Task: find, among 12 crystals of space group Amm2, a crystal whose effective hole mass is 0.68 mₑ (tolerance 0.06 mₑ). Method: r2SCAN, program: GPAW, one candidate per run. From earlier calculations, the band gap of every candidate is known. The values are:

```json
[
  {"candidate": "ZnCd3Te3S", "band gap (eV)": 0.4},
  {"candidate": "Li5PS4Cl2", "band gap (eV)": 3.1},
  {"candidate": "KLaZr2O6", "band gap (eV)": 3.7},
  {"candidate": "BaCaTi2O6", "band gap (eV)": 2.5},
  {"candidate": "Al3GaSb2As2", "band gap (eV)": 0.8},
  {"candidate": "KScHf2O6", "band gap (eV)": 3.9},
  {"candidate": "KLaHf2O6", "band gap (eV)": 4.1},
  {"candidate": "Y3BiSe2O4", "band gap (eV)": 2.2},
  {"candidate": "Ti2SnPbO6", "band gap (eV)": 1.8},
  {"candidate": "SrCaTi2O6", "band gap (eV)": 2.5},
  {"candidate": "Ba3SrTi2O8", "band gap (eV)": 2.3},
  {"candidate": "KYHf2O6", "band gap (eV)": 4.6}
]
```

For crystals of space group Amm2, earlier results indicate that the effective hole mass is mostly larger where the band gap is larger. The choice of candidates follows this trend.

First candidate: KYHf2O6, with 1.62 mₑ. To lower the result, BaCaTi2O6 is taken next, with a smaller band gap of 2.5 eV. It gives 1.25 mₑ. Too high, so a smaller band gap is chosen: Al3GaSb2As2, at 0.8 eV. Result: 0.19 mₑ. Linear estimate: band gap about 1.6 eV. Nearest remaining candidate: Ti2SnPbO6, 1.8 eV. Result: 0.51 mₑ. From the last two results, a straight line places the target near a band gap of 2.3 eV. Nearest among those left: Ba3SrTi2O8 (2.3 eV). Result: 1.56 mₑ. A straight line through the last two results puts the target at a band gap of about 1.9 eV. Of the remaining candidates, Y3BiSe2O4 comes nearest (2.2 eV). It gives 0.65 mₑ. The tolerance is met, and the search ends with this crystal.